The question addressed here is at which shear strain between [11-20] and [0001] the minimum direct gap of LaTaPb2O6 (R-3) comes to 2.69 eV within 0.01 eV. Calculations with PBE in GPAW 26.7.0 provide the answer. Runs can be carried out at 0, +1.2, +2.4 and +3.6 %, and at no other setting.

The search begins at 0 %, where the result is 2.82 eV. The value from the first run, made at the end of the available range, is too high. The search accordingly moves to the settings that remain on one side, beginning with +2.4 %, which gives 2.74 eV. Following a straight line through the two latest results leads to about +3.9 %. The nearest setting, +3.6 %, produces 2.70 eV. This value lies within the tolerance of the target, so the search stops here.

The runs are summarized below in the sequence in which they were made.

| strain (%) | minimum direct gap (eV) |
|---|---|
| 0 | 2.82 |
| 2.4 | 2.74 |
| 3.6 | 2.70 |